For Ca2Ni6P5 (I4/mmm), the strain along [001] under uniaxial stress is adjusted until the calculated volume per atom lies within 0.020 Å³ of 13.108 Å³. All runs use PBEsol in VASP. Calculations are available only at the following settings: -3, -1.5, 0, +1.5 and +3 %.

The search begins at +3 %, where the value obtained is 13.455 Å³. The current result is too high, and stretching a crystal usually gives it more volume. The search therefore moves to +1.5 %. Result: 13.363 Å³. Assuming a straight line through the last two results, the target lies near −2.7 %. The run is made at the closest available setting, −3 %, and gives 13.122 Å³. The result lies within the tolerance, so the search ends here.